## Finding the share of Si replaced by Ge that gives Si (diamond) the wanted transverse speed of sound

This entry tracks the search for the share of Si replaced by Ge that brings the transverse speed of sound of Si (diamond) to 3.363 km/s, within 0.080 km/s, using PBEsol calculations in GPAW. Keep in mind that results exist only at 0, 37.5, 62.5, 75 and 100 %.

The first run, at 100 %, gives 3.005 km/s. At the end of the range, the first run gave a value that is too low. That leaves settings on one side only. Next is 75 %, which gives 3.375 km/s. Done: 75 % gives 3.375 km/s, which meets the target of 3.363 km/s. In all, the search needed two runs. Between the runs, an interpolated estimate for exactly 3.363 km/s is about 75.8 %.